## A search among crystals of space group P2/c for a chosen formation energy

The task: among 10 crystals of space group P2/c, find one with a formation energy of -0.499 eV/atom, within 0.090 eV/atom. Each candidate is calculated in turn with r2SCAN in GPAW.

The table lists the known mean atomic mass of each candidate:

\begin{tabular}{lr}
\hline
candidate & mean atomic mass (u) \\
\hline
AlAgTe2O8 & 43 \\
AlAgW2O8 & 53 \\
CsKPtC2 & 78 \\
ZnTeO4 & 43 \\
YNbO4 & 41 \\
AuPdSn8 & 125 \\
TiMoGe4 & 72 \\
ZrTiSi4 & 42 \\
AgAuTe4 & 136 \\
ZnWS4 & 63 \\
\hline
\end{tabular}

We can use a trend here. Earlier results for crystals of space group P2/c show that the formation energy is mostly higher where the mean atomic mass is higher. This points to the next candidate.

We start with AlAgW2O8. The result is -2.255 eV/atom.

Below target, so the search turns to a higher mean atomic mass. AgAuTe4 has 136 u and gives -0.093 eV/atom.

Linear estimate: mean atomic mass near 120 u. Of the remaining crystals, AuPdSn8 is closest (125 u). The calculation gives -0.060 eV/atom.

AuPdSn8 did not follow the trend. Its result lies further from the target. Clearly mean atomic mass is only part of the picture. The search goes on. Since the value is above the target, I choose TiMoGe4, whose mean atomic mass is lower at 72 u. Its result is -0.215 eV/atom.

That is too high. So a crystal with a lower mean atomic mass comes next: ZnWS4, whose mean atomic mass is 63 u. It gives -0.525 eV/atom.

The result matches -0.499 eV/atom within the tolerance. The search among the crystals stops here.